Finding the strain along [010] under uniaxial stress that gives MnFeNiPd (Pmmm) a target uniaxial stress

For MnFeNiPd (Pmmm), we search for the strain along [010] under uniaxial stress that gives a uniaxial stress of 0.8 GPa within 0.1 GPa, using PET-OMat-S in UPET. Runs exist only at the following settings: -2, -1, +1 and +2 %.

The search begins at +2 %, which gives 1.6 GPa. The current value is too high, and more stretching needs more tensile stress. The search therefore continues with −1 %, where it finds −0.6 GPa.

Drawing a straight line through the last two results, we expect the target at about +0.9 %. The run at +1 %, the nearest option, yields 0.8 GPa. This lies within the tolerance, so the search stops.